## Tuning the maximum zone-centre phonon frequency without LO shift of PtIr (R-3m) by varying the biaxial strain in the (10-10) plane

Which biaxial strain in the (10-10) plane brings the maximum zone-centre phonon frequency without LO shift of PtIr (R-3m) to 171 cm⁻¹ within 2 cm⁻¹? r2SCAN runs in VASP 6.6.1 decide it. Only -1.5, 0, +1.5 and +3 % are available as settings.

First run at 0 %: 199 cm⁻¹.
The value is above target. One run does not show which way to go, so +1.5 % is tried next, giving 184 cm⁻¹.
The last two points, joined by a straight line, give about +2.8 %. Closest available is +3 %, giving 170 cm⁻¹.
The target of 171 cm⁻¹ is met within tolerance, so the search stops here.